The question is this. At which biaxial strain in the (0001) plane does the minimum direct gap of SnSeS (P3m1) reach 1.25 eV, within 0.02 eV? Calculations with PBE+D3 in PySCF will answer it. Each structure had first been relaxed with a different method, PBE+D3(BJ). The choice of setting is limited. A run can be made at -0.5, 0, +0.5 and +1 % only.

The search starts at 0 %, which gives 1.12 eV. This is too low. One run does not show which way to go. A second run is therefore made at -0.5 %. It gives 1.24 eV. The result is close enough to 1.25 eV. The search is complete after two runs.